# Finding the thickness of a film with (001) faces that gives ScAs (rock salt) a target mean nearest-neighbour distance

This search looks for the thickness of a film with (001) faces at which ScAs (rock salt) reaches a mean nearest-neighbour distance of 2.7099 Å, within 0.0010 Å. I ran the calculations with SevenNet-l3i5 in SevenNet. I can only run calculations at the following settings: 8.1, 10.8, 13.5 and 16.2 Å.

Starting point: 16.2 Å, result 2.7145 Å. Because the first result was too high at the extreme setting, only one side of the range is left to search. I took 10.8 Å next and obtained 2.7031 Å. I chose 13.5 Å, which lies between 10.8 Å and 16.2 Å, because the target falls between their results. It gave 2.7095 Å. The result lies within the tolerance of the target, so no further runs are needed.